We search 11 crystals that contain bromine for one with a density of 2.88 g/cm³, allowing 0.10 g/cm³ either way. Each candidate is calculated on its own, with PBEsol in VASP 6.6.1. Before we start, the table shows the known mean atomic mass of every candidate.

```
candidate                   mean atomic mass (u)
Na3Li3Br2Cl4 (C2/m)                        32.62
RbBr2Cl (P4/mmm)                           70.18
RbCdBr3 (cubic perovskite)                 87.52
CsRbGeI3Br3 (C2)                          101.27
Sb3Se4Br (C2/m)                            95.13
Cu2AgBr3 (Cmcm)                            79.11
LiBr (wurtzite)                            43.42
Rb2SnBrCl5 (I4mm)                          60.76
K2PbBrF6 (Fm-3m)                           47.93
CsAu2Br3 (Cmcm)                           127.76
K2PtI3Br (Amm2)                           104.84
```

Here is a helpful pattern from earlier results: among crystals that contain bromine, the mean atomic mass and the density mostly rise together. So we let the mean atomic mass guide our choice.

Our first candidate, Cu2AgBr3, gives 5.27 g/cm³. That is too high, so next we try a crystal with a lower mean atomic mass: Na3Li3Br2Cl4, whose mean atomic mass is 32.62 u. It gives 2.64 g/cm³. A linear estimate based on the last two results points to a mean atomic mass of about 36.86 u. We pick LiBr, whose mean atomic mass of 43.42 u is nearest among the remaining crystals, and get 2.94 g/cm³. This crystal matches the target of 2.88 g/cm³, so we are done after three runs.